### Selecting crystals of three elements by band gap

The search looks among 11 crystals of three elements for one with a band gap of 0.58 eV ± 0.10 eV. Candidates are calculated one by one with PBE+D3(BJ) in CP2K. All calculations used structures relaxed beforehand with PBE.

The mean atomic mass of each candidate is known in advance:

```
candidate,mean atomic mass (u)
Mg3ZnO4 (Pmmm),25.29
Zn3Cd2O5 (R3m),50.10
MgZnO2 (P3m1),30.42
Si2N2O (Cmc2_1),20.04
HgZnTe2 (R3m),130.29
AlInS3 (R-3c),47.60
LuGa3O6 (Cm),48.01
MgCd2O3 (Cmc2_1),49.52
ZnCdO2 (Pm),52.45
Ba3Zn2As4 (C2/m),93.60
GaInO3 (I4/mcm),46.51
```

The search draws on a trend seen earlier for crystals of three elements: a higher mean atomic mass mostly comes with a smaller band gap.

We start with AlInS3: 0.98 eV. Since the value is above the target, the next candidate has a higher mean atomic mass: ZnCdO2 at 52.45 u, giving 0.00 eV. Since the value is below the target, the next candidate has a lower mean atomic mass: MgCd2O3 at 49.52 u, giving 0.55 eV. This crystal fits the requirement within the tolerance, which completes the search after three runs.